**Tuning the strain normal to the plane of Sr2TaGaO6 (I4/m) by biaxial strain in the (001) plane**

At which biaxial strain in the (001) plane does the strain normal to the plane of Sr2TaGaO6 (I4/m) reach −0.8 %, within 0.1 %? Calculations with PET-OMat-S+D3(BJ) in UPET answer this. Calculations can be done at -1, -0.5, +0.5 and +1 % and at no other setting.

A first calculation at +0.5 % yields −0.4 %. It is known that a crystal that is stretched in a plane usually gets thinner across it. With the current value too high, the search continues at +1 %, which yields −0.9 %. This is within the tolerance, and the search ends.